## Search over share of As replaced by P for a target density of Al2SbAs (R3m)

Wanted is the share of As replaced by P at which the density of Al2SbAs (R3m) comes to 4.0 g/cm³, give or take 0.1 g/cm³. The answer comes from calculations with r2SCAN in the unnamed code. Runs are possible only at 0, 33.3, 66.7 and 100 %.

A first calculation at 100 % yields 3.5 g/cm³. The first run used a setting at one end of the range. Its value was too low. Only settings on one side remain. The next run uses 66.7 %. It gives 3.6 g/cm³. The value moved the right way but is still short of the target. Going on to 33.3 % gives 3.8 g/cm³. That moved toward the target but stopped short. A run further on, at 0 %, gives 4.0 g/cm³. This meets the target of 4.0 g/cm³. The search took four runs.